The task is to find the biaxial strain in the (001) plane that gives ZrHf3O8 (Amm2) a minimum direct gap of 4.372 eV, to within 0.020 eV. The minimum direct gap is calculated with PBE in VASP. Calculations can be run only at the settings -0.75, 0, +0.75 and +1.5 %.

The first run, at 0 %, gives 4.471 eV.

The first result is too high. A second run at -0.75 % is needed to see the trend, and it gives 4.518 eV.

A linear estimate from the last two runs puts the target near +1.58 %. We run at +1.5 %, the closest available setting, and obtain 4.214 eV.

The target lies between the results at 0 % and +1.5 %. The next run is therefore at +0.75 %, between the two, and gives 4.373 eV.

The tolerance is satisfied. The search therefore ends.

An interpolation between the runs places the exact value of 4.372 eV near +0.755 %.

All of these runs are collected in the following table. They appear in the order in which they were carried out.

| strain (%) | minimum direct gap (eV) |
|---|---|
| 0 | 4.471 |
| -0.75 | 4.518 |
| 1.5 | 4.214 |
| 0.75 | 4.373 |